## The thickness of a film with (11-20) faces that gives GaInSb2 (R3m) a chosen ionisation energy

Calculations with PBE+D3, run in CP2K 2026.2, were used to find the thickness of a film with (11-20) faces that brings the ionisation energy of GaInSb2 (R3m) to 4.53 eV, allowing a deviation of 0.02 eV. All structures were first relaxed with PBE, and the properties were then calculated on those geometries. Calculations for this entry are available only at 4.5, 6.8, 9.1 and 11.4 Å.

A first calculation at 9.1 Å returns 4.59 eV. The result is above what is sought. To learn which way the setting should change, a second calculation is done at 11.4 Å, which gives 4.54 eV. The value is close enough to the target of 4.53 eV, which ends the search after two runs.